For AlGa7Sb8 (Pmm2), we search for the biaxial strain in the (001) plane that gives a density of 5.45 g/cm³, within 0.01 g/cm³, using PET-MAD-S 1.6 as implemented in UPET 0.3.1. We compute this quantity only at -2.4, -1.6, -0.8 and 0 %.

A first calculation at −0.8 % gives 5.38 g/cm³. Because stretching a crystal usually lowers its density and the present value is too low, we choose −1.6 % as the next setting. It gives 5.42 g/cm³. Drawing a straight line through the two latest results places the target at about −2.20 %. At the nearest setting, −2.4 %, we find 5.47 g/cm³. No setting meets the tolerance. The target of 5.45 g/cm³ lies between the results for the neighbouring settings −2.4 % and −1.6 %, but neither falls close enough. The closest is −2.4 %, with 5.47 g/cm³, and a straight line between the two results reaches the target at about −2.08 %.